For Hf3TiN4 (Pmm2), we vary the strain along [001] under uniaxial stress until the volume per atom matches 11.132 Å³ to within 0.006 Å³, calculated with PET-OMat-S in UPET 0.3.1. Runs can be carried out only at -2.25, -1.5, -0.75 and 0 %, with no intermediate settings.

A first calculation at -2.25 % returns 11.090 Å³.

-1.5 % is chosen next because the value is too low and stretching a crystal usually gives it more volume. This run gives 11.130 Å³.

The result is close enough to the target of 11.132 Å³, so no further runs are needed.